**Adjusting the biaxial strain in the (001) plane to reach a required Drude plasma energy of Ta (bcc)**

For Ta (bcc), the biaxial strain in the (001) plane is sought at which the Drude plasma energy comes to 9.042 eV (within 0.008 eV). Calculations with PBEsol in the unnamed plane-wave code were used for this. Calculations can be carried out at -1, -0.5, 0, +0.5 and +1 % only.

The first run, at 0 %, gives 9.085 eV. Too high a value is obtained. To find the direction, a further run was made at -1 %, with a result of 9.154 eV.

From a straight line through the two most recent results, the target should be met near +0.62 %. The run was made at +0.5 %, the nearest possible setting, giving 9.044 eV. The result is close enough to the target of 9.042 eV, and three runs were needed in total.